Problem: at which thickness of a film with (001) faces does the band gap of CdO (rock salt) reach 0.178 eV, to within 0.010 eV? We answer this with r2SCAN calculations in VASP 6.6.1. Keep in mind that calculations are available only at 4.7, 9.4, 14.1 and 18.8 Å, so the answer has to be one of these settings.

A first run at 4.7 Å gives 0.393 eV. Result of the first run, at an extreme setting: too high. Settings on one side are therefore excluded, and 9.4 Å is run next. It gives 0.246 eV. Since the last step helped but did not reach the target, we push on to 14.1 Å and get 0.182 eV. The result lies within the tolerance, and we are done.